## Selection by band gap within a set of crystals that contain zinc

Among 9 crystals that contain zinc, which one has a band gap of 2.0 eV? The tolerance is 0.1 eV. Candidates are calculated one after another with PBEsol in VASP 6.6.1. For each candidate, the mean nearest-neighbour distance is already available from earlier calculations. These values are collected in the following table.

| candidate | mean nearest-neighbour distance (Å) |
|---|---|
| ZnAg2GeTe4 (I-4) | 2.654 |
| Mg2ZnCdSe2S2 (Cmm2) | 2.426 |
| ZnCu2GeTe4 (Ama2) | 2.555 |
| ThLaZn (Ima2) | 2.998 |
| Mg3Zn2Cd5Se4S6 (P1) | 2.447 |
| MgZn5Al4N8 (C2) | 1.918 |
| ZnSiN2 (Pna2_1) | 1.815 |
| ZnGeO2 (Pmc2_1) | 1.889 |
| Zn3Ni (P4/mmm) | 2.516 |

Among crystals that contain zinc, a larger mean nearest-neighbour distance mostly goes with a smaller band gap. The search uses this rule to choose the next candidate. The first candidate is ZnSiN2. Its band gap comes out as 3.4 eV. This is too high. A crystal with a larger mean nearest-neighbour distance is next: Mg2ZnCdSe2S2, with 2.426 Å. It gives 1.8 eV. The result falls short of the target. So we choose MgZn5Al4N8, whose mean nearest-neighbour distance is smaller at 1.918 Å. Its result is 1.4 eV. Against the trend, MgZn5Al4N8 gives a result further from the target. The search goes on, with mean nearest-neighbour distance as a guide but not a rule. We need a higher result, so we take ZnGeO2, with a smaller mean nearest-neighbour distance of 1.889 Å. The calculation gives 2.1 eV. This matches the target of 2.0 eV within the tolerance. It is the crystal that was sought.